CrFeNi2 (Pmmm): finding the biaxial strain in the (001) plane that gives the wanted maximum atomic spin moment

To find the biaxial strain in the (001) plane at which the maximum atomic spin moment of CrFeNi2 (Pmmm) comes to 2.42 μB, give or take 0.01 μB, I did a series of PBE runs in VASP. The only settings available for runs are -1.6, -0.8, 0, +0.8 and +1.6 %.

At 0 % the result is 2.48 μB. That is too high, and one run does not show which way to go, so I tried -1.6 %. It gives 2.43 μB. This lies within the tolerance, which ends the search after two runs.